The question was which of 15 crystals of space group Cm had a volume per atom of 30.478 Å³, within 0.900 Å³. We calculated the volume per atom one candidate at a time, with PBEsol in VASP 6.6.1.

This was the mean atomic mass we already knew for each candidate:

```
candidate,mean atomic mass (u)
BiSbTe2Se2,124
LiCrSeS,42
AlIn4Sb3As2,100
Si7Ge5,47
NbVSe5,77
AlGa4Sb4As,87
TaNb2N3,68
Si7Ge3SnC,45
NbW4MoC6,83
Al3Sb3As4P2,67
GaIn5As5N,86
B6PN5,14
NaLaZr2O6,44
ZrSi4Ge2SnO16,30
GaIn2P3,65
```

We relied on a trend from earlier results for crystals of space group Cm: a higher mean atomic mass mostly came with a larger volume per atom.

The first candidate was NbVSe5, and its volume per atom came out as 26.817 Å³. To bring the value up, the next pick had a higher mean atomic mass. It was AlGa4Sb4As, whose mean atomic mass was 87 u, and the result was 27.467 Å³. With the result below the target, we chose AlIn4Sb3As2, which had a higher mean atomic mass at 100 u, and got 30.837 Å³. So this crystal was the one, and the search ended.